At what biaxial strain in the (0001) plane does the density of YSc2Al2N5 (R3m) reach 4.88 g/cm³, to within 0.01 g/cm³? Calculations with PBEsol in VASP answer the question. The choice is limited, as the calculations can be carried out only at -3, -2, -1 and 0 %.

Starting at 0 %, we obtain 4.72 g/cm³. At this point the value is too low. It is well established that stretching a crystal usually lowers its density, so -1 % is the sensible next step. It gives 4.80 g/cm³. A linear estimate from the last two runs points to roughly -2.0 %, so the next run is at -2 %, the nearest available, giving 4.88 g/cm³. This falls within the tolerance of the target, and the search ends after three runs.